Finding the strain along [100] under uniaxial stress that gave Y2ScAlGaN5 (Cm) a set density

Task: find the strain along [100] under uniaxial stress at which the density of Y2ScAlGaN5 (Cm) reached 5.474 g/cm³, within 0.004 g/cm³. Calculations were run with PBEsol in Quantum ESPRESSO. Runs were possible only at -1.5, -0.75, 0, +0.75 and +1.5 %.

Started at 0 %. Result: 5.519 g/cm³.

So far the result was too high. It is known that stretching a crystal usually lowers its density. On that basis +1.5 % was chosen next. It gave 5.476 g/cm³. That met the target within the tolerance. The search was closed after two runs.